# Search over biaxial strain in the (0001) plane for a given density of InN (wurtzite)

The runs below seek the biaxial strain in the (0001) plane at which InN (wurtzite) has a density of 6.51 g/cm³, within 0.01 g/cm³. All of them were carried out with TPSS in VASP 6.6.1. Because runs are possible only at -1.2, 0, +1.2 and +2.4 %, any setting outside this list lies beyond what the data set can address.

The search begins at 0 %, where the result is 6.68 g/cm³.

The value so far was too high, and since stretching a crystal usually lowers its density, the search moved to +2.4 %, which gave 6.51 g/cm³.

The result falls within the tolerance around the target 6.51 g/cm³, which ended the search after two runs.